This report follows a search among 12 crystals that contain potassium. The target is a Young's modulus of 73.02 GPa within 3.00 GPa, and we calculate each candidate with PET-OMat-S in UPET 0.3.1.

Earlier calculations provide the mean nearest-neighbour distance of each candidate, listed below.

| candidate | mean nearest-neighbour distance (Å) |
|---|---|
| K2Li2HfTiN4 (I-42m) | 2.1761 |
| RbKLa2Te4 (C2/m) | 3.3496 |
| K2Li8NbVO10 (P1) | 1.9804 |
| K4Bi3 (Cmcm) | 3.4336 |
| K3Zn2HgSb3 (R32) | 3.0262 |
| KNaNbSe2 (P3m1) | 2.8403 |
| KLi6Sc (R-3m) | 3.0034 |
| K2MgCrF6 (I4/mmm) | 2.1901 |
| KMnF3 (cubic perovskite) | 2.3080 |
| RbKCo2F6 (Fm-3m) | 2.2484 |
| K4CuAs2 (R-3m) | 2.9347 |
| KAlC2O6 (R-3) | 1.5049 |

The search relies on earlier results for crystals that contain potassium, in which a larger mean nearest-neighbour distance mostly comes with a lower Young's modulus.

For K2MgCrF6, the first candidate, we get 81.90 GPa. The result is too high, so we move to a crystal with a larger mean nearest-neighbour distance: RbKCo2F6, with 2.2484 Å. It gives 85.74 GPa. This time the rule of thumb fails: RbKCo2F6 moves the result away from the target. We keep in mind that mean nearest-neighbour distance is not all that counts and go on. We are above the target and move to a larger mean nearest-neighbour distance: KMnF3, at 2.3080 Å, yields 73.36 GPa. This is the crystal in question, and the search ends after three runs.